I am searching for the shear strain between [010] and [001] that brings the band gap of BaSrZr2O6 (Amm2) to 3.829 eV, within 0.006 eV. Each run is an r2SCAN+rVV10 calculation in VASP 6.6.1. I used structures relaxed beforehand with PBEsol. For this, I am restricted to runs at 0, +1.5, +3 and +4.5 %.

The first run, at 0 %, gives 3.813 eV.

My starting point was already at the end of the range, and the result there was too low. That leaves only one direction to go, so the next run was +1.5 %, which gave 3.829 eV. That matches 3.829 eV within tolerance. Done.